**The biaxial strain in the (010) plane at which SiGeN2O (Cc) attains a given in-plane stress**

Calculations with PBEsol in VASP serve to find the biaxial strain in the (010) plane at which the in-plane stress of SiGeN2O (Cc) equals -3.6 GPa within 0.8 GPa. Runs could be performed at -3, -1.5, +1.5 and +3 % and at no other settings.

The search starts at -3 %, which gives -7.9 GPa.

The result is too low, and because more stretching needs more tensile stress, the search moves to +1.5 %, where the value is 4.0 GPa.

Drawn through the last two runs, a straight line meets the target at about -1.4 %. The next run is at -1.5 %, the nearest setting, and gives -4.0 GPa.

With this value inside the tolerance, no further runs are needed.

The runs described above are listed below in the order in which they were made.

| strain (%) | in-plane stress (GPa) |
|---|---|
| -3 | -7.9 |
| 1.5 | 4.0 |
| -1.5 | -4.0 |